### Tuning the mean nearest-neighbour distance of NiPdSiGe (Pm) by biaxial strain in the (100) plane

To find the biaxial strain in the (100) plane at which NiPdSiGe (Pm) had a mean nearest-neighbour distance of 2.379 Å, within 0.002 Å, a series of MACE-MPA-0 calculations was run in MACE. Runs were possible at -2, -1, 0, +1 and +2 % and at no intermediate or further settings.

The first value obtained, at 0 %, was 2.395 Å.

The result up to this point had been too high. As stretching a crystal usually moves its atoms apart, -2 % lay on the side that should correct this, and it gave 2.380 Å.

The result lay within the tolerance of the target, so the search for 2.379 Å was complete after two runs.